Among 9 crystals with the fluorite structure that contain bromine, which one has a band gap of 3.586 eV, within 0.200 eV? PBEsol calculations in VASP are run for one candidate at a time.

The mean nearest-neighbour distance of each candidate is known from earlier calculations. The table lists them.

```
candidate	mean nearest-neighbour distance (Å)
ZrBr2	2.8564
ScBr2	2.8881
PbBr2	3.1488
LuBr2	2.9380
SrBr2	3.1658
HfBr2	2.8205
CdBr2	2.9753
TiBr2	2.8224
BaBr2	3.2892
```

Trend for crystals with the fluorite structure that contain bromine: larger mean nearest-neighbour distance, mostly larger band gap. Used to guide the search.

Run 1 is CdBr2. Its band gap comes out as 0.244 eV.

This is too low. The next candidate is BaBr2, whose mean nearest-neighbour distance is larger, at 3.2892 Å. It gives 4.585 eV.

A straight line through the last two points meets the target near a mean nearest-neighbour distance of 3.2170 Å. Among those left, SrBr2 is nearest with 3.1658 Å. Its result is 4.113 eV.

Too high, so the search moves to a smaller mean nearest-neighbour distance. PbBr2 has 3.1488 Å and gives 2.600 eV.

Status: no match. Expected mean nearest-neighbour distance range: 3.1488 Å to 3.1658 Å, from the results so far and the search rule. Untried candidates in this range: none. Closest result: SrBr2, with 4.113 eV.